### Finding the strain along [100] under uniaxial stress at which Nb2CN (C2/m) reaches a chosen density

The task is to find the strain along [100] under uniaxial stress at which Nb2CN (C2/m) has a density of 7.81 g/cm³, to within 0.01 g/cm³, using calculations with r2SCAN in VASP 6.6.1. The calculations in this exercise can only be run at the following settings: 0, +1.5, +3 and +4.5 %.

A first run at 0 % gives a value of 7.95 g/cm³. Since the value is too high and stretching a crystal usually lowers its density, there is no need to test settings on the other side. The next run, at +1.5 %, produces 7.88 g/cm³. The linear estimate based on the last two runs is about +3.0 %. Since +3 % is the nearest setting we have, we run there and find 7.81 g/cm³. Since the value now falls within the tolerance, no further runs are needed, and the search finishes after three runs.

Taken together, the calculations above make up the following list of runs, given in chronological order.

```
strain (%)  density (g/cm³)
0                      7.95
1.5                    7.88
3                      7.81
```